Using r2SCAN-L in VASP, we search 8 crystals that contain hafnium for one with a mean nearest-neighbour distance of 2.7021 Å, allowing a deviation of 0.0200 Å. Candidates are calculated one at a time.

For every candidate, the mean atomic mass is already known. It is given in the following table.

```
candidate,mean atomic mass (u)
HfV3C4 (Pm-3m),47.4
Y3HfN4 (Cmmm),62.7
HfSiO4 (I4_1/amd),45.1
MgHfN2 (P3m1),57.7
HfGaAu (half-Heusler),148.4
Hf3VCo4 (Im-3m),102.8
Hf2C (CdI2 type),123.0
HfMo2N (Cmmm),96.1
```

Earlier results for crystals that contain hafnium show that those with a higher mean atomic mass mostly have a larger mean nearest-neighbour distance. We use this to guide the choice of the next candidate.

For HfV3C4, the first candidate, the calculated mean nearest-neighbour distance is 2.1514 Å. The value falls short of the target, so we go to a higher mean atomic mass. For Hf2C (mean atomic mass 123.0 u), the result is 2.2755 Å. Too low. The next choice is HfGaAu, with a higher mean atomic mass of 148.4 u, and it yields 2.6992 Å. That is close enough to 2.7021 Å, and the search among the crystals is complete.